Which biaxial strain in the (001) plane brings the band gap of WSnO5 (Pm) to a set value?

We look for the biaxial strain in the (001) plane that brings the band gap of WSnO5 (Pm) to 0.332 eV, with a tolerance of 0.007 eV. Each run uses PBE in CP2K 2026.2. The crystal structures were relaxed with PBEsol before these calculations. For this task, you pick your runs from -1.5, -0.75, 0, +0.75 and +1.5 % and from nothing else.

At 0 %, the first calculation yields 0.378 eV. This lies too high. To learn which way the value moves, a second run at -0.75 % follows, giving 0.452 eV. The last two runs, joined by a straight line, suggest about +0.47 %. The closest available choice is +0.75 %, and it yields 0.327 eV. This lies within the tolerance, so the search stops.